The search covers 11 crystals of space group I-4 for a band gap of 2.059 eV, within 0.070 eV. Each candidate is run separately with LDA in SIESTA 5.4.2. The structures were relaxed beforehand with PBEsol, a different method. Known mean atomic mass of the candidates:

| candidate | mean atomic mass (u) |
|---|---|
| Al2HgTe4 | 109.3 |
| ZrZnCuAgSe4 | 80.5 |
| NaLi3H8N4 | 6.7 |
| Ga2CdTe4 | 108.9 |
| HfSnS4 | 70.9 |
| ZnAl2Te4 | 90.0 |
| Li3TlH8N4 | 18.1 |
| Li2CdSiSe4 | 58.8 |
| KLi3H8N4 | 7.8 |
| Zr2SiGeO8 | 34.3 |
| ZrSi2GeSe8 | 71.0 |

For crystals of space group I-4, earlier results suggest that the band gap is mostly smaller where the mean atomic mass is higher, so the choice follows the mean atomic mass.

First candidate: ZrSi2GeSe8, with a band gap of 0.000 eV.

Since the result falls short of the target, the next candidate is chosen with a lower mean atomic mass. This is NaLi3H8N4, with a mean atomic mass of 6.7 u, and its calculation yields 2.497 eV.

Linear estimate: a mean atomic mass of about 18.0 u. Nearest remaining candidate Li3TlH8N4 (18.1 u), result 1.586 eV.

The linear estimate from the last two results is a mean atomic mass of about 12.2 u. The closest remaining candidate is KLi3H8N4, at 7.8 u: 2.062 eV.

That matches the target of 2.059 eV, so this is the crystal sought, found after four runs.